The question is at which biaxial strain in the (100) plane the density of TiNbSi2Ge2 (C2) reaches 6.357 g/cm³, within 0.020 g/cm³. I answered it with PET-MAD-S 1.6 calculations in UPET 0.3.1. Only the following settings are available for the runs: -1.6, -0.8, 0, +0.8 and +1.6 %.

At 0 % the result is 6.284 g/cm³. At this point the result is too low. The physics helps here: stretching a crystal usually lowers its density. So −1.6 % is the sensible next step, and it returns 6.445 g/cm³. Fitting a straight line to the last two runs suggests −0.73 %. The closest setting on offer is −0.8 %, and the result is 6.364 g/cm³. That meets the target within the tolerance, and the search ends here.

To keep things easy to follow, all runs are collected below in the order they were done.

```
strain (%)  density (g/cm³)
0                     6.284
−1.6                  6.445
−0.8                  6.364
```